**Locating a prescribed density within crystals that contain copper**

Among 14 crystals that contain copper, the search looks for a density of 4.10 g/cm³, allowing 0.50 g/cm³. Each candidate is calculated separately with RPBE in GPAW 26.7.0. The mean atomic mass of every candidate is already known and is listed below.

| candidate | mean atomic mass (u) |
|---|---|
| Al2Cu (P4/mmm) | 39.2 |
| BaCu2As2 (I4/mmm) | 82.9 |
| Cu2AgSn (P-6m2) | 88.4 |
| AlCuIr (half-Heusler) | 94.2 |
| CuIr (CsCl type) | 127.9 |
| Cu2SnBi (P-6m2) | 113.7 |
| AlCuRu (half-Heusler) | 63.9 |
| Co2Cu (P4/mmm) | 60.5 |
| AlInCu2O4 (P-3m1) | 41.6 |
| NaZn2CuH6 (Fm-3m) | 22.3 |
| Cu2O (Pn-3m) | 47.7 |
| AlGaCu2O4 (P-3m1) | 36.0 |
| CuIr (R-3m) | 127.9 |
| ZnCuH3 (cubic perovskite) | 26.4 |

Previous results on crystals that contain copper indicate that the density is mostly higher when the mean atomic mass is higher. This trend directs the search. The search starts with Co2Cu, which gives 7.04 g/cm³. The result exceeds the target. Next comes AlGaCu2O4, whose mean atomic mass is lower at 36.0 u. Result: 5.30 g/cm³. Too high. A crystal with a lower mean atomic mass is chosen, ZnCuH3 (26.4 u), and gives 4.80 g/cm³. Since the value is above the target, the search moves to a lower mean atomic mass. NaZn2CuH6, at 22.3 u, yields 3.80 g/cm³. The search ends with this crystal.